# Screening of films with (001) faces that contain oxygen for ionisation energy

The search seeks, among 9 films with (001) faces that contain oxygen, one with an ionisation energy of 6.194 eV to within 0.200 eV, calculating each candidate in turn with PBEsol in Quantum ESPRESSO 7.5. From earlier calculations, the candidates have the following mean nearest-neighbour distances.

```
candidate     crystal structure    film  mean nearest-neighbour distance (Å)
Ba2ZrO4(001)             I4/mmm  13.4 Å                               2.2683
MgGeO3(001)                Pnma   7.4 Å                               1.8998
Al2O3(001)                 C2/m   5.5 Å                               1.7530
ZnO(001)              rock salt  14.9 Å                               2.1256
YTaO4(001)                 P2_1   5.3 Å                               2.0218
Ta2ZnO6(001)           P4_2/mnm   4.6 Å                               1.8457
SiGeO4(001)                P2_1  14.1 Å                               1.6467
Sb2O3(001)                 Pccn   8.1 Å                               2.0065
YNbO4(001)                 P2_1  10.6 Å                               2.0066
```

For films with (001) faces that contain oxygen, earlier results indicate that the ionisation energy mostly falls as the mean nearest-neighbour distance rises: a larger mean nearest-neighbour distance usually means a lower ionisation energy. This informs the selection. For Ta2ZnO6(001), the first candidate, the ionisation energy comes out as 8.146 eV. To lower the result, YTaO4(001), with a larger mean nearest-neighbour distance of 2.0218 Å, is calculated next: 3.583 eV. The last two results, joined by a straight line, point to a mean nearest-neighbour distance near 1.9210 Å. Among those left, MgGeO3(001) at 1.8998 Å is closest, and it gives 6.726 eV. Too high, so the search turns to a larger mean nearest-neighbour distance, choosing Sb2O3(001) (2.0065 Å), which gives 5.785 eV. The results so far and the search rule place the sought crystal at a mean nearest-neighbour distance between 1.8998 Å and 2.0065 Å, but none of the remaining candidates falls in this range. The closest result, 5.785 eV, was obtained for Sb2O3(001).